Calculations with HSE06 in the unnamed code were used to determine the biaxial strain in the (001) plane for which Cr3Rh (Pm-3n) reaches a strain normal to the plane of 0.6 %, within 0.1 %. The available runs are restricted to -1, -0.5, +0.5 and +1 %, and intermediate settings were not computed.

The first run, at −0.5 %, gives 0.3 %.

Given that a crystal that is stretched in a plane usually gets thinner across it, a value that is too low points toward −1 %, and the run there gave 0.6 %.

The result falls within the tolerance, so no further runs are needed. In total the search took two runs.